Solution: choosing the pressure that gives GeBiSbS4 (I-4m2) its wanted volume per atom

For GeBiSbS4 (I-4m2), find the pressure at which the volume per atom comes to 20.6 Å³ within 0.1 Å³. Each run is a calculation with LDA in CP2K. The setting must be one of 0, 2, 4, 6 and 8 GPa, as no other runs are possible.

To begin, 4 GPa is tried, giving 21.6 Å³.

Next step: 8 GPa, chosen because the value is too high and pressure lowers the volume per atom. This run gives 20.6 Å³.

Since this lies within the tolerance of the target value, no further runs are needed.